## Search over pressure for the lattice parameter a of Ba4Zr3TiO12 (P4/mmm)

Target: lattice parameter a of 4.142 Å for Ba4Zr3TiO12 (P4/mmm), within 0.003 Å. Setting to vary: pressure. Calculations with PBEsol in VASP. We can compute at 0, 2, 4, 6 and 8 GPa and at no other settings.

At 6 GPa the value is 4.096 Å. Value too low at this point. Pressure usually shortens the lattice parameters, so we try 2 GPa next. The run gives 4.126 Å. From a straight line through the last two results: about -0.1 GPa. Nearest setting, 0 GPa, gives 4.142 Å. The result is within the tolerance. The search is finished after three runs.

All runs so far, in the order they were made:

| pressure (GPa) | a (Å) |
|---|---|
| 6 | 4.096 |
| 2 | 4.126 |
| 0 | 4.142 |